The share of Cd replaced by Mg at which the lattice parameter a of ZnCdO2 (P-4m2) reaches 3.34 Å, within 0.01 Å, is sought by calculations with MACE-MPA-0 in MACE 0.3.16. Runs are possible only at the following settings: 0, 33.3, 66.7 and 100 %.

A value of 3.39 Å results from the initial run at 33.3 %. The value lies above the target. To establish the direction, a further run is made at 0 %, which gives 3.43 Å. The last two runs, joined by a straight line, point to about 75 %. The nearest setting that can be used is 66.7 %, where 3.34 Å is found. This is within the tolerance, and the search ends after three runs.